Setting the volume per atom of NbSiC2 (P3m1) through the biaxial strain in the (0001) plane

Here is the question. At which biaxial strain in the (0001) plane does the volume per atom of NbSiC2 (P3m1) reach 12.250 Å³, within 0.030 Å³? We answer it with PBE calculations in VASP. The catch is that runs exist for -1.6, -0.8, 0, +0.8 and +1.6 % and for nothing in between.

The first run is at 0 %. It gives 12.385 Å³. The value came out too high. What we know is that stretching a crystal usually gives it more volume. So -1.6 % is the sensible next step. It gives 12.116 Å³. The last two runs define a straight line. That line reaches the target around -0.80 %. So we go to -0.8 %, which gives 12.251 Å³. This is close enough to 12.250 Å³. We are done, after three runs.